A value of the strain along [110] under uniaxial stress is looked for at which the mean nearest-neighbour distance of GeSn3C2 (I-4m2) lies within 0.0005 Å of 2.2927 Å. The calculations are done in GPAW with PBEsol. Calculations can be run only at the following settings: -2, -1, 0, +1 and +2 %.

First, the calculation is run at 0 %, giving 2.2864 Å. So far the result is too low. It is known that stretching a crystal usually moves its atoms apart. Accordingly, +2 % is tried next, and 2.2924 Å is obtained. The target is therefore met within the tolerance, and the search ends here after two runs.